For Sr2TiNbO6 (P4/mmm), the aim is to find the strain along [001] under uniaxial stress at which the mean nearest-neighbour distance becomes 2.125 Å, within 0.001 Å. This was done with PBEsol, using the unnamed plane-wave code. I should say that runs are possible at -1.6, -0.8, 0, +0.8 and +1.6 % and at nothing in between.

I started at 0 %, which gave 2.121 Å. The value so far is too low. Since stretching a crystal usually moves its atoms apart, the next setting belongs on the side that corrects this, so I tried +1.6 %, which gives 2.128 Å. Going by a straight line through the last two points, the target should be reached near +0.91 %. The nearest available setting, +0.8 %, gave 2.125 Å. That meets the target within the tolerance, so there was no need to go further. In all, the search used three runs.